The biaxial strain in the (001) plane at which the mean nearest-neighbour distance of AlGa3P4 (Cm) reaches 2.3955 Å, within 0.0020 Å, is sought. It is determined by calculations with PBE in VASP 6.6.1. Only the settings -1.5, 0, +1.5 and +3 % can be used for runs.

Starting at 0 %, the calculation yields 2.3801 Å. A value that is too low has been obtained up to this point. Given that stretching a crystal usually moves its atoms apart, the next run is made at +3 %. The result is 2.3965 Å. Agreement with the target within the tolerance is reached, and the search is closed, two runs having been made. Interpolation between the calculated points places exactly 2.3955 Å at roughly +2.82 %.